This section searches 12 crystals that contain nitrogen for a minimum direct gap of 1.140 eV within 0.100 eV. Each candidate is calculated in turn with LDA in ABINIT. The calculations start from crystal structures relaxed with rev-vdW-DF2.

We start from the known mean atomic mass of the candidates, listed below.

```
candidate          mean atomic mass (u)
BN (P6_3/mmc)                      12.4
BN (Fmm2)                          12.4
AlBN2 (R3m)                        16.5
BN (wurtzite)                      12.4
Al2PN (P-6m2)                      24.7
GaB3PN3 (Pmm2)                     21.9
InB7N8 (Amm2)                      18.9
AlBN2 (P-3m1)                      16.5
AlB2N3 (Fmm2)                      15.1
BAsN2 (R3m)                        28.4
AlN (P6_3/mmc)                     20.5
ScB2N3 (P6_3/mcm)                  18.1
```

Earlier results for crystals that contain nitrogen show that those with a higher mean atomic mass mostly have a smaller minimum direct gap. This guides the choice of candidates.

For the first candidate, AlBN2 (P-3m1), the calculation yields 1.961 eV. This is too high, so we turn to a crystal with a higher mean atomic mass: InB7N8, with 18.9 u, which gives 0.741 eV. A linear estimate from the last two results places the target near a mean atomic mass of 18.1 u. The nearest remaining candidate is ScB2N3 (18.1 u), which yields 1.194 eV. This crystal meets the target of 1.140 eV, and the search stops.